Among 9 crystals of two elements, we look for one with a longitudinal speed of sound of 3.92 km/s, to within 0.20 km/s. Each candidate is calculated in turn with HSE06, using the unnamed plane-wave code.

Earlier calculations give the mean nearest-neighbour distance of each candidate, as listed below.

```
candidate,mean nearest-neighbour distance (Å)
WB (I4_1/amd),2.0987
Y2Se3 (P-3m1),2.8341
La2Se3 (P-3m1),2.9964
In2Co (P4/mmm),2.6493
Ti3N2 (R-3m),2.0792
Ta3Pd (Pm-3n),2.6578
AlPd3 (I4/mcm),2.5495
NbO2 (C2/m),1.9197
Cr2Al (I4/mmm),2.4266
```

Earlier results for crystals of two elements show that those with a larger mean nearest-neighbour distance mostly have a lower longitudinal speed of sound, and this guides the choice.

For La2Se3, the first candidate, the longitudinal speed of sound is 3.59 km/s. The value falls short, so we go to Ta3Pd, whose mean nearest-neighbour distance of 2.6578 Å is smaller. We obtain 4.77 km/s. A straight line through the last two results puts the target at a mean nearest-neighbour distance of about 2.9017 Å. Of the remaining candidates, Y2Se3 comes nearest (2.8341 Å), and it gives 3.86 km/s. This crystal satisfies the requirement, and we can stop after three runs.